Finding the pressure at which TaVN2 (P3m1) reaches a target lattice parameter a

Which pressure gives TaVN2 (P3m1) a lattice parameter a of 3.012 Å? We accept results within 0.002 Å. The calculations use the chgnet package with CHGNet 0.3.0. The available settings are 0, 1.5, 3 and 4.5 GPa. Runs at any other setting are not possible.

The first setting is 0 GPa. It gives 3.034 Å. The last run gives a value that is too high. The next setting follows from the fact that pressure usually shortens the lattice parameters. It is 3 GPa, and it gives 3.011 Å. That is within the tolerance, so the search stops here.